Finding a target minimum direct gap among crystals that contain germanium

We now ask which of 14 crystals that contain germanium has a minimum direct gap of 1.0 eV, within 0.2 eV. The minimum direct gap is calculated with G0W0@PBE in VASP 6.6.1, one candidate at a time. The crystal structures were not relaxed with the same method. That step had already been done with PBEsol. The table below lists the mean atomic mass of each candidate, which is already known.

\begin{tabular}{lr}
\hline
candidate & mean atomic mass (u) \\
\hline
OsGe (P2\_13) & 131.43 \\
NaYGe2O6 (P4/mmm) & 35.31 \\
CsTlGe2Cl6 (P4/mmm) & 69.53 \\
HfZn2GeO6 (R3) & 47.79 \\
SiGeS4 (I-4) & 38.16 \\
GeSnO4 (C2) & 42.56 \\
ZnGeO3 (R3c) & 37.20 \\
GeO2 (P3\_221) & 34.88 \\
SiGe (Imm2) & 50.36 \\
Ti2Pt2SiGe (P-4m2) & 97.77 \\
GeC (zinc blende) & 42.32 \\
TiGeO4 (P6\_3) & 30.75 \\
GePbSeS (R3m) & 97.72 \\
SiGeO4 (Pmn2\_1) & 27.45 \\
\hline
\end{tabular}

For crystals that contain germanium, earlier results suggest a simple trend: the mean atomic mass and the minimum direct gap tend to move in opposite directions, so a higher mean atomic mass mostly means a smaller minimum direct gap. We let this trend guide the search.

1. We begin with SiGeO4, which gives 5.4 eV.
2. Since the value is too high, the next candidate should have a higher mean atomic mass. We take GePbSeS, with 97.72 u, which gives 0.2 eV.
3. The result is below the target. We therefore choose a candidate with a lower mean atomic mass, namely CsTlGe2Cl6 at 69.53 u, and obtain 1.1 eV.

This crystal is the one we were looking for, so the search ends here.